Question: at which isotropic strain does the pressure of Hf (hcp) reach 9.7 GPa, within 0.5 GPa? Calculations with r2SCAN in the unnamed plane-wave code are used to find out. Calculations are limited to -3, -2.5, -2, -1.5, -1 and -0.5 %.

First run at -1.5 %: 5.4 GPa. Compressing the lattice raises the pressure. With the value too low, that points to -2 % as the next setting. Result: 7.4 GPa.

Straight-line estimate: -2.57 %. The run at -2.5 %, nearest to it, yields 9.5 GPa. Close enough to 9.7 GPa. Stopped after three runs.